Find the strain along [001] under uniaxial stress that brings the band gap of SiGe (zinc blende) to 0.43 eV within 0.03 eV. Calculations use r2SCAN in the unnamed code. The available settings are -3.6, -2.4, -1.2 and 0 %. Runs cannot be performed anywhere else.

Starting at 0 %, the calculation gives 0.77 eV.

The first run, at the outermost setting, gave a value that is too high. With that, the search can only move in one direction. Next comes -1.2 %, with a result of 0.59 eV.

A linear estimate from the last two runs puts the target near -2.3 %. We take the closest setting, -2.4 %, and obtain 0.41 eV.

The target of 0.43 eV is met at -2.4 % (0.41 eV), after three runs.